This search looks for the thickness of a film with (11-20) faces that gives InAgO2 (R-3m) a band gap of 0.48 eV, within 0.01 eV. All runs use PBEsol in SIESTA. Calculations can be done for 4.9, 6.6, 8.2 and 9.8 Å and for no other settings.

The first run is at 8.2 Å. It gives 0.51 eV.

Above target. With one point the trend is unknown, so 4.9 Å is tried next. Result: 0.70 eV.

The change was in the wrong direction. A run at 9.8 Å, on the other side, gives 0.48 eV.

9.8 Å gives 0.48 eV, which meets the target. Three runs were needed.

The table below gives every run described above, in order.

```
thickness (Å)  band gap (eV)
8.2                     0.51
4.9                     0.70
9.8                     0.48
```